The question addressed is which biaxial strain in its plane gives AlCl3 (single layer) an electron affinity of 2.34 eV to within 0.01 eV. The answer comes from a series of PBEsol calculations in VASP. Calculations are limited to a fixed set of settings, namely -1, 0, +1 and +2 %.

The first run, at -1 %, gives 2.25 eV. With the starting setting at the edge of what is available and its result below the target, the search can only proceed in one direction. It moves to 0 %, where the calculation returns 2.30 eV. Drawing a straight line through the two most recent results puts the target near +0.8 %, so the next run uses the closest available setting, +1 %, and obtains 2.34 eV. The result is within the tolerance, so the workflow accepts it and stops the search.